# Selection of a crystal with a required band gap from crystals that contain tellurium

From a set of 9 crystals that contain tellurium, a crystal with a band gap of 1.26 eV (tolerance 0.10 eV) is sought. The calculations are carried out with G0W0@HSE06 in VASP, for one candidate at a time. All structures used here were previously relaxed with r2SCAN.

The mean atomic mass of each candidate is already known and is listed below.

| candidate | mean atomic mass (u) |
|---|---|
| ZnCd3Te4 (P3m1) | 114.13 |
| In2TeSe (Fmmm) | 109.05 |
| Al3GaTe2S4 (Cm) | 53.41 |
| ZnBeTeSe (Pmm2) | 70.24 |
| MgTe (rock salt) | 75.95 |
| Ge3Te2Se (P-3m1) | 92.01 |
| TeSeO6 (R-3) | 37.82 |
| SiTe2 (I-42d) | 94.43 |
| SnPb3Te4 (C2/m) | 156.34 |

Previous results for crystals that contain tellurium suggest that the band gap is mostly smaller when the mean atomic mass is higher, and the candidates are chosen accordingly.

1. For the first candidate, Al3GaTe2S4, the calculation yields 3.75 eV.
2. That is too high, so the next candidate has a higher mean atomic mass: SnPb3Te4, at 156.34 u. It gives 0.79 eV.
3. This lies below the target. With its lower mean atomic mass of 114.13 u, ZnCd3Te4 is calculated next and gives 1.90 eV.

The search ends here without a match. Judging by the results obtained so far and by the rule that guided the search, the crystal sought should have a mean atomic mass between 114.13 u and 156.34 u, yet none of the candidates not yet computed falls within that interval. The closest value found was that of SnPb3Te4, at 0.79 eV.